# Matching a wanted formation energy within crystals that contain niobium

Among 11 crystals that contain niobium, the workflow searches for one with a formation energy of -0.39 eV/atom within 0.05 eV/atom. The formation energy is obtained from r2SCAN calculations in GPAW, one candidate at a time.

Previous calculations have determined the volume per atom of each candidate. These values are collected in the table below.

| candidate | structure | volume per atom (Å³) |
|---|---|---|
| Hf4Nb2CN5 | P-3m1 | 11.43 |
| Nb2CrMoN2 | P4mm | 11.74 |
| Ti3NbSi8 | Amm2 | 14.40 |
| Nb3MoO8 | Cmmm | 11.68 |
| Ti4NbW2MoSi8 | Amm2 | 14.83 |
| NbMo2Si5Ge | Cm | 14.08 |
| TaNb4VN6 | P-62m | 10.47 |
| NbFeSb | half-Heusler | 17.35 |
| TiTaNbAl5 | P4/mmm | 16.15 |
| TiNbWSi6 | P2 | 13.98 |
| NbMo | Cmme | 16.75 |

Earlier results for crystals that contain niobium show that those with a larger volume per atom mostly have a higher formation energy. The next candidate is chosen with this in mind.

For the first candidate, NbFeSb, the calculation gives -0.27 eV/atom.

Because the value is too high, the search turns to NbMo, which has a smaller volume per atom (16.75 Å³). The calculation gives -0.06 eV/atom.

The result for NbMo moved away from the target, against the rule of thumb, so the volume per atom is not all that decides the outcome. The search continues. Since the value is too high, a candidate with a smaller volume per atom is chosen next. This is TiTaNbAl5, whose volume per atom is 16.15 Å³, and its result is -0.39 eV/atom.

This crystal is the one that was looked for, so the search ends here.